# Finding the biaxial strain in the (10-10) plane at which LiOsO3 (R-3c) reaches a target density of states near the Fermi level

To answer at which biaxial strain in the (10-10) plane the density of states near the Fermi level of LiOsO3 (R-3c) reaches 0.594 states/eV per atom within 0.004 states/eV per atom, runs with PBEsol in Quantum ESPRESSO 7.5 are carried out. Only the settings -1.5, 0, +1.5 and +3 % were available for the runs.

At 0 %, the first run yields 0.534 states/eV per atom. One run does not reveal in which direction a higher value lies, so a second run is made at +3 %. The result is 0.594 states/eV per atom. The tolerance is satisfied at this point, which concludes the search.